## Crystals of space group Imm2 with a chosen volume per atom

Here we look for a crystal among 9 crystals of space group Imm2 with a volume per atom of 11.7 Å³, within 0.7 Å³, calculating the volume per atom with r2SCAN+rVV10 in VASP candidate by candidate. Each candidate's mean atomic mass is already available, as listed here.

```
candidate,mean atomic mass (u)
Al2GaSb3,81.5
HfSi4Ge2C3,47.2
As3N5,36.9
Ta2WMoSe8,106.1
LuAlGaN3,52.3
Ga2InSbN2,67.3
Ga2InSbP2,73.0
Cd3Te2Se,111.9
SiSn8C,99.0
```

Earlier results for crystals of space group Imm2 show that those with a higher mean atomic mass mostly have a larger volume per atom, which helps guide the choice. The first crystal calculated is SiSn8C. Its volume per atom is 29.0 Å³. Too high. Moving to a lower mean atomic mass, the next choice is HfSi4Ge2C3 (47.2 u), which yields 14.5 Å³. A straight line through the last two results puts the target at a mean atomic mass of about 37.2 u. Of the candidates left, As3N5 comes nearest, at 36.9 u, and gives 11.2 Å³. With 11.2 Å³, As3N5 meets the target of 11.7 Å³, after three runs.